I tried to identify which of 11 crystals of two elements has a bulk modulus matching 72.29 GPa within 3.00 GPa. For this I ran Tersoff calculations in LAMMPS, one candidate at a time.

For each candidate, the mean nearest-neighbour distance is known from earlier calculations, as shown in the following table.

<table>
<tr><th>candidate</th><th>structure</th><th>mean nearest-neighbour distance (Å)</th></tr>
<tr><td>Si7Ge3</td><td>R3m</td><td>2.37</td></tr>
<tr><td>Si5Ge9</td><td>R3m</td><td>2.40</td></tr>
<tr><td>Si9Ge</td><td>Imm2</td><td>2.36</td></tr>
<tr><td>Si9Ge5</td><td>R3m</td><td>2.38</td></tr>
<tr><td>Si13Ge</td><td>R3m</td><td>2.35</td></tr>
<tr><td>Si11Ge</td><td>C2</td><td>2.36</td></tr>
<tr><td>GaAs</td><td>wurtzite</td><td>2.45</td></tr>
<tr><td>Si7Ge5</td><td>Cm</td><td>2.37</td></tr>
<tr><td>SiGe7</td><td>Amm2</td><td>2.43</td></tr>
<tr><td>SiC7</td><td>P-43m</td><td>1.62</td></tr>
<tr><td>ZnO</td><td>wurtzite</td><td>1.97</td></tr>
</table>

Earlier results for crystals of two elements show that those with a larger mean nearest-neighbour distance mostly have a lower bulk modulus. I used this to guide my choice.

1. The first candidate I calculated was SiC7, and its bulk modulus came out as 351.05 GPa.
2. Because the result was too high, I looked for a larger mean nearest-neighbour distance and chose GaAs at 2.45 Å. I got 73.55 GPa.

So this is the crystal I was searching for, and I stopped at this point.